The share of Th replaced by Y at which the density of Th (fcc) reaches 4.68 g/cm³, within 0.40 g/cm³, is sought here by calculations with r2SCAN in the unnamed plane-wave code. The settings considered here are restricted to 0, 25, 50, 75 and 100 %.

At 25 %, a value of 10.08 g/cm³ is obtained. As the value lies above the target and one run alone does not indicate the trend, 50 % is tried next, giving 8.21 g/cm³. A linear estimate from the last two runs places the target near 97 %. The closest setting available is 100 %, and it yields 4.46 g/cm³. With this value, the target of 4.68 g/cm³ is met within the tolerance, so the search was ended after three runs.